Which of the crystals of space group Pm-3m comes closest to a target elastic constant C12?

Problem: among 10 crystals of space group Pm-3m, find one with an elastic constant C12 within 2.0 GPa of 25.3 GPa. Method: PBE, in CP2K 2026.2, calculating one candidate after another.

The table below lists the volume per atom for each candidate, taken from earlier calculations.

```json
[
  {"candidate": "Sc3AlSi", "volume per atom (Å³)": 24.604},
  {"candidate": "YB6", "volume per atom (Å³)": 9.829},
  {"candidate": "Ta3WC4", "volume per atom (Å³)": 10.903},
  {"candidate": "Ca3PN", "volume per atom (Å³)": 21.081},
  {"candidate": "Sc3CdC", "volume per atom (Å³)": 18.972},
  {"candidate": "Ca3BiN", "volume per atom (Å³)": 23.844},
  {"candidate": "Na3AuO", "volume per atom (Å³)": 19.725},
  {"candidate": "Sc3SnB", "volume per atom (Å³)": 20.203},
  {"candidate": "Sc3AlC", "volume per atom (Å³)": 18.314},
  {"candidate": "Sc3AlGe", "volume per atom (Å³)": 25.312}
]
```

Among crystals of space group Pm-3m, a larger volume per atom mostly goes with a lower elastic constant C12, according to earlier results. This helps us choose the next candidate. For the first candidate, Sc3CdC, we obtain an elastic constant C12 of 66.8 GPa. Since the value is too high, we look for a larger volume per atom. Sc3AlGe, at 25.312 Å³, gives 6.5 GPa. The linear estimate from the last two results is a volume per atom of about 23.335 Å³. We take Ca3BiN, whose volume per atom of 23.844 Å³ is nearest, and obtain 25.1 GPa. This crystal meets the requirement, and we stop here after three runs.